## How the pressure sets the lattice parameter a of ZrMoN2 (R-3m)

In this example, the question is at which pressure the lattice parameter a of ZrMoN2 (R-3m) reaches 3.100 Å, within 0.003 Å. To answer it, we run calculations with PBEsol in GPAW. You cannot pick any value you like here. Runs are possible at 0, 5, 10 and 20 GPa, and at no other settings.

Our first try is at 10 GPa, and it gives 3.128 Å. So far the value is too high. Since pressure usually shortens the lattice parameters, the next setting should lie on the side this points to, so we try 20 GPa. It gives 3.099 Å.

Here the result matches the target of 3.100 Å within the tolerance, and the search ends. To hit 3.100 Å exactly, interpolation between the runs points to a setting of about 19.66 GPa.